### Looking through crystals of three elements for the phonon-limited resistivity at 300 K we are after

Among 9 crystals of three elements, which one has a phonon-limited resistivity at 300 K close to 36 μΩ cm? We accept anything within 1 μΩ cm. Each run is an r2SCAN calculation in the unnamed plane-wave code. Here is the Drude plasma energy of each candidate. We know these from earlier calculations.

| candidate | structure | Drude plasma energy (eV) |
|---|---|---|
| TaMoSi | Fmmm | 3.896 |
| NbCo2Rh | P4/mmm | 4.806 |
| HfTaSi | Fmmm | 4.027 |
| Zr3C2N | I4/mmm | 5.389 |
| LaAlSi | P-6m2 | 2.382 |
| Al3NiRu2 | P-3m1 | 5.224 |
| Sc3GaO | Pm-3m | 3.641 |
| YZrN2 | R-3m | 6.152 |
| HfTi2C3 | Immm | 3.660 |

Among crystals of three elements, earlier results link the two properties. A higher Drude plasma energy mostly comes with a lower phonon-limited resistivity at 300 K. That guides the next choice.

First up is HfTaSi, which gives 28 μΩ cm. Below target. We go to Sc3GaO, with its lower Drude plasma energy of 3.641 eV, and get 32 μΩ cm. The result is too low, so the next Drude plasma energy should be lower. LaAlSi has 2.382 eV. It gives 36 μΩ cm. This meets 36 μΩ cm within the tolerance. So the search has found its crystal.